Among 14 crystals that contain palladium, the search looks for one with an elastic constant C12 of 83.94 GPa (within 4.00 GPa). Each candidate is calculated separately with PBEsol in the unnamed plane-wave code. Earlier calculations give the formation energy for every candidate, as shown in the following table.

<table>
<tr><th>candidate</th><th>structure</th><th>formation energy (eV/atom)</th></tr>
<tr><td>Pd5Sn</td><td>R32</td><td>-0.36</td></tr>
<tr><td>InCuPd2</td><td>I4/mmm</td><td>-0.42</td></tr>
<tr><td>Pd3Mo</td><td>I4/mmm</td><td>-0.09</td></tr>
<tr><td>InFeAgPd</td><td>F-43m</td><td>0.02</td></tr>
<tr><td>Zr3Al3Ag2Pd</td><td>P-62m</td><td>-0.48</td></tr>
<tr><td>InPd5</td><td>R32</td><td>-0.30</td></tr>
<tr><td>TiPd3Si8</td><td>Pm-3m</td><td>-0.20</td></tr>
<tr><td>InAuPd2</td><td>P4/mmm</td><td>-0.46</td></tr>
<tr><td>Zr3Al3Cu2Pd</td><td>P-62m</td><td>-0.59</td></tr>
<tr><td>InPd2Sb</td><td>P-6m2</td><td>-0.46</td></tr>
<tr><td>TiPd7</td><td>Fm-3m</td><td>-0.33</td></tr>
<tr><td>InCu4Pd</td><td>F-43m</td><td>-0.10</td></tr>
<tr><td>Pd5Mo</td><td>P-62m</td><td>-0.08</td></tr>
<tr><td>In2AuPd2</td><td>P3m1</td><td>-0.41</td></tr>
</table>

Earlier results for crystals that contain palladium show that those with a higher formation energy mostly have a higher elastic constant C12. This guides the choice of candidates.

For the first candidate, InCuPd2, the calculation gives 130.83 GPa. The last result is too high, so a crystal with a lower formation energy is next: Zr3Al3Cu2Pd, whose formation energy is -0.59 eV/atom. It gives 83.93 GPa. This crystal meets the target of 83.94 GPa, which ends the search.